Finding the biaxial strain in the (100) plane that gives Zr2CN (P4/mmm) a chosen volume per atom

This example asks at which biaxial strain in the (100) plane the volume per atom of Zr2CN (P4/mmm) equals 12.8 Å³, to within 0.1 Å³. We answer it by calculations in the unnamed plane-wave code with PBEsol. Calculations are available only at the following settings: -1.5, 0, +1.5 and +3 %.

Our starting point is +1.5 %, which gives 12.5 Å³. The value so far is too low. Since stretching a crystal usually gives it more volume, the next setting should lie on the side this indicates, so we try +3 %. It gives 12.8 Å³. The result lies within the tolerance, so no further runs are needed.